## Pressure needed for the target shear modulus of Ag (fcc)

Using PET-OMAD-S in UPET, we search for the pressure at which the shear modulus of Ag (fcc) equals 47.9 GPa within 0.6 GPa. Calculations can be run at 0, 3, 6 and 9 GPa and at no other settings.

The first result, at 0 GPa, is 40.6 GPa. Result of the first run: too low, at the end of the range of settings. The search therefore continues on the one remaining side, with 6 GPa, which gives 48.1 GPa.

This is close enough to the target, and the search ends after two runs. An interpolation between the runs gives about 5.84 GPa for exactly 47.9 GPa.